We have been determining, by calculation with PET-OMat-S in UPET, which biaxial strain in the (100) plane gives CoIr2Ru3 (C2/m) a density of 15.142 g/cm³ to within 0.020 g/cm³. Our runs are restricted to -1, -0.5, 0, +0.5 and +1 %, which means any answer must come from among these points.

At 0 %, the first calculation returned 15.253 g/cm³. The value obtained so far was too high, and since stretching a crystal usually lowers its density, the search moved to +1 %, which gave 15.025 g/cm³. A straight line through the last two runs reaches the target at about +0.49 %. The nearest available setting is +0.5 %, and the run there gave 15.138 g/cm³. This lies within the tolerance, so the search ended here after three runs.